Matching a required Young's modulus within a set of crystals that contain zirconium

Using PET-MAD-S 1.6 in UPET, the Young's modulus is calculated for one candidate after another, in order to find which of 10 crystals that contain zirconium reaches 186.6 GPa within 7.0 GPa. Earlier calculations give the following values of formation energy for the candidates.

```
candidate          formation energy (eV/atom)
Zr3HfTiN5 (Cm)                          -1.95
Zr3W3Sb2 (R32)                          -0.03
ZrTiSi2Ge2 (F222)                       -0.45
ZrTa4C5 (C2/m)                          -0.81
Zr3Nb3C2N4 (P4mm)                       -1.40
Zr3CN2 (I4/mmm)                         -1.72
Zr2NbCN2 (Imm2)                         -1.48
ZrHf2TiN4 (Cm)                          -1.94
Zr4WSi5 (R-3m)                          -0.49
ZrAlAu (Imma)                           -0.63
```

The choice is guided by earlier results for crystals that contain zirconium: where the formation energy is higher, the Young's modulus mostly takes a smaller value.

1. For ZrHf2TiN4, the first candidate, the calculation gives 337.6 GPa.
2. The value is too high. Taking ZrTa4C5 next, whose formation energy is -0.81 eV/atom and thus higher, gives 371.4 GPa.
3. For ZrTa4C5, the result moved in the wrong direction, which shows that the formation energy is not the sole guide. The search is continued. To lower the result, the search moves to a higher formation energy: Zr3W3Sb2, with -0.03 eV/atom, gives 182.6 GPa.

This crystal is therefore the one sought, and the search ends.